The question was at which biaxial strain in its plane the electron affinity of Sc2TeSe2 (single layer) reached 4.49 eV, within 0.01 eV. We answered it with PBE+SOC calculations in the unnamed plane-wave code. Runs were possible only at 0, +1.2, +2.4 and +3.6 %.

We started at 0 %. The result was 4.59 eV. The first run had used the setting at one end of the range. Its result was too high. Only settings on one side were left. The next was +1.2 %. It gave 4.56 eV. A linear estimate put the target at about +4.0 %. The next run used +3.6 %, the nearest setting. Result: 4.49 eV. That met the tolerance. The search was over after three runs.

The table shows each run in turn, from the first to the last.

```json
[
  {"strain (%)": 0, "electron affinity (eV)": 4.59},
  {"strain (%)": 1.2, "electron affinity (eV)": 4.56},
  {"strain (%)": 3.6, "electron affinity (eV)": 4.49}
]
```